Which of these 9 crystals of four elements comes to a density of states near the Fermi level of 0.239 states/eV per atom, within 0.020 states/eV per atom? Each is calculated in turn with r2SCAN+D4 using VASP 6.6.1. Before these calculations, the crystal structures had been relaxed with PBE+D3(BJ).

For every candidate, the mean atomic mass is known in advance:

| candidate | structure | mean atomic mass (u) |
|---|---|---|
| GaSbTeSe2 | Pm | 95.4 |
| Li2Be2TeC | P4mm | 28.6 |
| CuSbI2Cl2 | P3m1 | 85.0 |
| AuSbSeS | R3m | 107.4 |
| AlAgNCl | R3m | 46.1 |
| Al2B2AsN3 | R3m | 24.1 |
| GaSbTe2Se | R3m | 105.1 |
| AlAgSeO | Pmm2 | 57.5 |
| AlAuNCl | R3m | 68.4 |

Previous work on crystals of four elements shows that their mean atomic masses and densities of states near the Fermi level mostly increase together, which guides the selection.

First comes AuSbSeS, whose density of states near the Fermi level is 0.676 states/eV per atom.

The result is above the target. We turn to AlAgNCl, whose mean atomic mass is lower at 46.1 u, and obtain 0.402 states/eV per atom.

Since the value exceeds the target, Al2B2AsN3 follows, with a lower mean atomic mass of 24.1 u. It yields 0.095 states/eV per atom.

A straight line through the last two results puts the target at a mean atomic mass of about 34.4 u. Of the remaining candidates, Li2Be2TeC comes nearest, with 28.6 u, and it gives 0.154 states/eV per atom.

No crystal meeting the condition was found in four runs. Taken together with the guiding rule, the results narrow the wanted mean atomic mass to the interval between 28.6 u and 46.1 u. The untried candidates all lie outside it, so the search ends. The closest value obtained was 0.154 states/eV per atom, for Li2Be2TeC.